We want to find the shear strain between [110] and [001] that brings the mean nearest-neighbour distance of TiO2 (P4_2/mnm) to 1.942 Å, with a tolerance of 0.001 Å, using AM05 calculations in VASP 6.6.1. Only the settings 0, +1.8, +3.6 and +5.4 % are open to calculation, so the search proceeds over this list alone.

Our first run is made at +3.6 %, and it gives 1.938 Å. We are below the target and do not yet know the direction to move in, so we calculate at 0 % as well and get 1.946 Å. A straight line through the last two runs reaches the target at about +1.8 %. The nearest available setting is +1.8 %, and it gives 1.941 Å. That is close enough to 1.942 Å to meet the tolerance, and the search is therefore finished.

The following table brings the runs together in the order in which they were made, so the steps of the exercise can be followed at a glance.

```
strain (%)  mean nearest-neighbour distance (Å)
3.6                                       1.938
0                                         1.946
1.8                                       1.941
```